# Matching a required lattice parameter b of Nb2MoO8 (Cmm2) through the pressure

Using PBEsol in SIESTA, we searched for the pressure at which the lattice parameter b of Nb2MoO8 (Cmm2) came to 20.56 Å, within 0.01 Å. Runs were possible only at the settings 0, 2.5, 5 and 7.5 GPa, so the calculations were limited to these values.

The first setting tried was 7.5 GPa, and the result was 20.44 Å.

At this point the value was too low. From physics, pressure usually shortens the lattice parameters. Following this, 5 GPa was run next and gave 20.50 Å.

A linear estimate from the last two runs put the target at about 2.5 GPa. The closest setting available was 2.5 GPa, and the run there gave 20.57 Å.

As this was close enough to 20.56 Å, the search was finished.

The following table summarises the runs described above in the order in which they were performed.

| pressure (GPa) | b (Å) |
|---|---|
| 7.5 | 20.44 |
| 5 | 20.50 |
| 2.5 | 20.57 |